Finding the biaxial strain in its plane that gives Ge2TeSe (single layer) the wanted electron affinity

This entry tracks the search for the biaxial strain in its plane that brings the electron affinity of Ge2TeSe (single layer) to 3.45 eV, within 0.01 eV, using HSE06@PBE calculations in GPAW. The structures used here come from an earlier relaxation with r2SCAN+rVV10. We only have calculations at 0, +0.5, +1 and +2 %, so those are the settings to choose from.

We start at 0 %, which gives 3.36 eV.

At the end of the range, the first run gave a value that is too low. That leaves settings on one side only. Next is +0.5 %, which gives 3.39 eV.

That moved toward the target but fell short, so we continue to +1 % and get 3.45 eV.

This lands within the tolerance around the target of 3.45 eV, so no further runs are needed.